We search 11 crystals of space group P3m1 for a shear modulus of 29.76 GPa, within 1.00 GPa, calculating one candidate after another with rev-vdW-DF2 as implemented in CP2K 2026.2. The formation energy of every candidate is already known from earlier calculations. The table below collects these values.

```json
[
  {"candidate": "TaPtSnS6", "formation energy (eV/atom)": -0.726},
  {"candidate": "ZnCd3Te4", "formation energy (eV/atom)": -0.488},
  {"candidate": "AlGaIn2Te4", "formation energy (eV/atom)": -0.341},
  {"candidate": "SiSeS", "formation energy (eV/atom)": -0.481},
  {"candidate": "Ag2PbBiI", "formation energy (eV/atom)": -0.054},
  {"candidate": "MoSnTe4", "formation energy (eV/atom)": 0.055},
  {"candidate": "ScInN2", "formation energy (eV/atom)": -0.900},
  {"candidate": "Ti2Se3S", "formation energy (eV/atom)": -1.136},
  {"candidate": "Ag2PbSbI", "formation energy (eV/atom)": -0.130},
  {"candidate": "TiSeS", "formation energy (eV/atom)": -1.347},
  {"candidate": "PtSnS4", "formation energy (eV/atom)": -0.470}
]
```

The choice is guided by earlier results for crystals of space group P3m1: those whose formation energy is higher mostly have a shear modulus that is lower.

1. The search opens with AlGaIn2Te4, and its shear modulus is 12.91 GPa.
2. That is too low, so we turn to a crystal with a lower formation energy: ScInN2, whose formation energy is -0.900 eV/atom. It gives 46.55 GPa.
3. A linear estimate through the two most recent results gives a formation energy of about -0.621 eV/atom. Of the candidates still available, TaPtSnS6 lies nearest at -0.726 eV/atom, and its result is 29.60 GPa.

That makes it the crystal the search was after, and it ends after three runs.